Searching among crystals with the wurtzite structure for a crystal with a chosen band gap

The aim is to find which of 11 crystals with the wurtzite structure has a band gap of 2.132 eV, within 0.040 eV, calculating one candidate at a time with LDA in Elk 10.4.9. Relaxation of the structures had been done with r2SCAN before this step. For all candidates the mean atomic mass is known in advance, as the table shows.

```
candidate  mean atomic mass (u)
CdTe                     120.00
LaN                       76.46
CdS                       72.23
GeS                       52.34
GePb                     139.91
SiC                       20.05
BP                        20.89
CdSe                      95.69
AlSb                      74.37
GeSn                      95.67
InC                       63.42
```

Guiding the choice is a rule from earlier results for crystals with the wurtzite structure: as mean atomic mass rises, band gap mostly falls.

A first calculation on CdS yields 0.880 eV.

Too low. Next is SiC, whose mean atomic mass of 20.05 u is lower, with a result of 2.160 eV.

That matches 2.132 eV closely enough, so the search stops after two runs.